For ZrHfCl8 (P2), the minimum direct gap depends on the pressure. Runs with r2SCAN in VASP are used to find where it equals 3.784 eV, within 0.030 eV. The structures used here come from an earlier relaxation with PBE+D3(BJ). The settings open to calculation are 0, 2, 4 and 8 GPa.

A first calculation at 0 GPa gives 4.003 eV. The opening run sat at one end of the range of settings. Its value is too high. This leaves only the settings on one side. The search continues with 2 GPa, which yields 3.787 eV. This meets the target of 3.784 eV within the tolerance. The search stops after two runs.